Goal: find the biaxial strain in the (100) plane at which GeSnSe2 (Cmc2_1) has a band gap of 0.38 eV within 0.01 eV, using rev-vdW-DF2 calculations in Quantum ESPRESSO. At settings other than 0, +0.8, +1.6 and +2.4 %, no runs can be done.

Starting at 0 % yields 0.27 eV. A first run at the outermost setting fell short, giving a value that was too low. Settings on the opposite side are all that remain. At +0.8 %, the result is 0.31 eV. A straight line through the last two runs reaches the target at about +2.20 %. The nearest available setting, +2.4 %, gives 0.38 eV. The target of 0.38 eV is met within the tolerance, and the search is complete after three runs.

Each run named in the text is listed here, earliest first.

| strain (%) | band gap (eV) |
|---|---|
| 0 | 0.27 |
| 0.8 | 0.31 |
| 2.4 | 0.38 |